## Search over pressure for a target lattice parameter b in Al3InAs4 (P2/m)

This search aimed to find the pressure that brings the lattice parameter b of Al3InAs4 (P2/m) to 3.6876 Å, within 0.0050 Å. All runs used PBEsol in VASP. The possible settings were 0, 2.5, 5 and 7.5 GPa, and runs were restricted to these.

The search began at 0 GPa. The result was 3.7895 Å.

Because pressure usually shortens the lattice parameters and the last result was too high, the next setting followed directly: 2.5 GPa. Its run gave 3.7504 Å.

Drawing a straight line through the last two results put the target near 6.5 GPa. The closest setting we could use was 7.5 GPa. It gave 3.6857 Å.

This was within the tolerance, so the search ended after three runs.